This search runs through 10 crystals that contain antimony, one SCAN calculation in GPAW at a time, until a minimum direct gap of 1.028 eV, within 0.030 eV, turns up. We take the structures as relaxed with r2SCAN and do not relax them again. The search can draw on the mean atomic mass, known for all candidates and listed below.

| candidate | structure | mean atomic mass (u) |
|---|---|---|
| GaBSbAs | R3m | 69.3 |
| NaSbF4 | R-3m | 36.8 |
| Al3SbAs2 | P3m1 | 58.8 |
| FeSbO2F2 | C2/c | 41.3 |
| ScAg2SbS4 | P2/m | 63.8 |
| Al4SbAsP2 | P-42m | 45.8 |
| Al4In2Sb3As3 | Cm | 77.3 |
| Ga4SbAsP2 | P-42m | 67.2 |
| Al2InSbAs2 | Imm2 | 73.4 |
| Al4Sb3P | Pmm2 | 63.0 |

In earlier results for crystals that contain antimony, candidates whose mean atomic mass is higher mostly have a minimum direct gap that is smaller. This guides which one the search tries. For Al4Sb3P, the first candidate, the calculation returns 0.929 eV. Since the value lies below the target, we choose Al3SbAs2 for its lower mean atomic mass, 58.8 u. Its result is 1.002 eV. That matches the target of 1.028 eV, and the search ends after two runs.